# Finding the biaxial strain in the (11-20) plane that gives MnB2 (P6/mmm) a desired maximum atomic spin moment

Calculations with PBE in the unnamed code are used to determine the biaxial strain in the (11-20) plane at which MnB2 (P6/mmm) reaches a maximum atomic spin moment of 1.612 μB, allowing a deviation of 0.008 μB. Calculations are available only at -3.6, -2.4, -1.2 and 0 %, so the answer can be given only in terms of these settings.

A first calculation at 0 % gives a value of 1.721 μB. With the first run at one end of the range producing a value that was too high, only settings lying on one side were left to examine. Of these, -1.2 % came next, and the result was 1.663 μB. Drawing a straight line through the two most recent runs places the target at roughly -2.3 %, so the next run is made at the nearest available setting, -2.4 %, and gives 1.612 μB. The result is thus within the tolerance, which concludes the search after three runs.